# A screen of sheets that contain selenium for a chosen band gap

The question was which of 13 sheets that contain selenium had a band gap of 1.26 eV, within 0.06 eV. We calculated the band gap one candidate at a time, with rev-vdW-DF2 in Quantum ESPRESSO.

The mean nearest-neighbour distance of every candidate was already known from earlier calculations. Here they are.

```
candidate,form,mean nearest-neighbour distance (Å)
BaSnTeSe2,single layer,2.97
Ge2Sb2Se5,single layer,2.81
GeSb2Se4,2 layers,2.78
GaSe,"parallel, Se over Se",2.46
MoTeSe,"turned 180°, Te over Mo",2.61
GeTeSe,single layer,2.70
MoSe2,"parallel, Se over a hollow",2.53
WSeS,single layer,2.46
ZrHfSe3S,single layer,2.62
Mo2Se3S,2 layers,2.47
Hf3Se5S,2 layers,2.62
ZrSeS2,single layer,2.41
TiSe2,single layer,2.55
```

Among sheets that contain selenium, a larger mean nearest-neighbour distance had mostly gone with a smaller band gap in earlier results. We used this to choose. A first calculation on MoTeSe gave a band gap of 0.70 eV. The result was below the target. We chose WSeS, whose mean nearest-neighbour distance was smaller at 2.46 Å. It gave 1.73 eV. A linear estimate placed the target at a mean nearest-neighbour distance of about 2.53 Å. Among the remaining crystals, MoSe2 was closest at 2.53 Å. It came out at 1.23 eV. This was the crystal we were looking for. The search stopped.